In this part we want to find the biaxial strain in the (110) plane at which the strain normal to the plane of Tl2Te5 (I4/m) reaches -0.37 %, within 0.07 %. To answer this we ran calculations with PBEsol in GPAW 26.7.0. Our choice was restricted to the settings we could actually run, which were -1.6, -0.8, +0.8 and +1.6 %.

The first run, at +1.6 %, gives -0.65 %. Since a crystal that is stretched in a plane usually gets thinner across it and our value was too low, it made sense to try -0.8 % next. That run gave 0.34 %. Drawing a straight line through the last two results puts the target near +0.92 %, so we ran the closest available setting, +0.8 %, and got -0.33 %. This meets the target of -0.37 % within the tolerance, which ends the search.